## Progress report: searching crystals that contain sulfur for a given volume per atom

My aim is a crystal among 11 crystals that contain sulfur with a volume per atom of 22.727 Å³, give or take 0.400 Å³. I run SevenNet-0 calculations in SevenNet 0.13.0 for one candidate after another.

Here is the mean atomic mass of every candidate, known in advance.

| candidate | mean atomic mass (u) |
|---|---|
| Mg2Sn2PbS5 (I4/mmm) | 65.4 |
| SrAgSF (P4/nmm) | 61.6 |
| In2Ag2Se3S (C2) | 89.3 |
| Zr3HfS8 (Amm2) | 59.1 |
| Cd2SeS (P-6m2) | 84.0 |
| Pb3Se2S (P-3m1) | 135.3 |
| Cd5S4O (I-4m2) | 70.6 |
| Ba3SO2 (I4/mmm) | 79.3 |
| Li3AlGa2S5O (Cm) | 30.3 |
| BaZrS3 (P6_3/mmc) | 64.9 |
| Mo6PbS8 (R-3) | 69.3 |

To choose the next candidate, I relied on earlier results for crystals that contain sulfur: in these, a higher mean atomic mass mostly comes with a larger volume per atom.

Starting with Zr3HfS8, I get 20.697 Å³ for the volume per atom. The value is below the target. I therefore chose Cd5S4O, with its higher mean atomic mass of 70.6 u, and got 24.190 Å³. A straight line through the last two results puts the target at a mean atomic mass of about 65.8 u. Of the remaining candidates, Mg2Sn2PbS5 comes nearest (65.4 u), and it gives 22.944 Å³. This crystal is the one that matches the target of 22.727 Å³, so the search is complete.